Finding the biaxial strain in the (001) plane that gives Ag5I2Cl3 (Immm) a chosen density

For Ag5I2Cl3 (Immm), the density should reach 6.534 g/cm³, within 0.007 g/cm³. The biaxial strain in the (001) plane needed is found with PBEsol in VASP. The choice is limited to 0, +1, +2 and +3 %, since runs are possible only there.

The search starts at +3 %, which gives 6.402 g/cm³. So far the result is too low, and stretching a crystal usually lowers its density. The search therefore continues with +1 %, giving 6.491 g/cm³. A linear estimate from the last two runs puts the target near 0.0 %. The closest available setting is 0 %, which gives 6.533 g/cm³. The result is within the tolerance, and no further run is needed.